### Density of GeSnS4 (I-4) as a function of biaxial strain in the (100) plane

This section determines the biaxial strain in the (100) plane for which the density of GeSnS4 (I-4) is 3.058 g/cm³ within 0.010 g/cm³. All runs use HSE06 in the unnamed plane-wave code. Runs are available at 0, +1.5, +3 and +4.5 % and at no intermediate or further settings.

A first run at 0 % results in 3.260 g/cm³. Because stretching a crystal usually lowers its density, a value that is too high indicates which side to search. The next setting was +1.5 %, and the result was 3.185 g/cm³. The straight line through the two most recent results crosses the target at about +4.0 %. At +4.5 %, the nearest setting available, the result is 3.054 g/cm³. This meets the target within the tolerance. The search stops here, with three runs made in total.